For Mn5Si3 (P6_3/mcm), the aim is a strain normal to the plane of 0.288 %, within 0.060 %, and the biaxial strain in the (0001) plane needed for it is sought through calculations with r2SCAN in VASP. Runs could be performed at -1, -0.5, +0.5 and +1 % and at no other settings.

To begin with, a run at -1 % gives 0.624 %.

Here the value was too high, and a crystal that is stretched in a plane usually gets thinner across it. The next setting chosen on that basis was +0.5 %, giving -0.287 %.

The last two runs, joined by a straight line, point to about -0.45 %. The closest available setting, -0.5 %, gives 0.307 %.

The result falls within the tolerance, which concluded the search.

The runs described above are collected in the table below, in the order in which they were carried out.

```
strain (%)  normal strain (%)
-1                      0.624
0.5                    -0.287
-0.5                    0.307
```